Which strain along [1-100] under uniaxial stress gives In3NiCu (P3m1) a volume per atom of 17.871 Å³, to a tolerance of 0.005 Å³? Runs with PBEsol in VASP settle the question. Calculations are available at the following settings only: -1.5, -1, -0.5 and 0 %.

Starting at 0 %, one obtains 17.968 Å³. The search has so far produced a value that is too high. Because stretching a crystal usually gives it more volume, it proceeds to -1 %, where the result is 17.901 Å³. A straight line through the last two runs reaches the target at about -1.45 %. The nearest available setting, -1.5 %, gives 17.868 Å³. This falls within the tolerance of the target, so the search ends.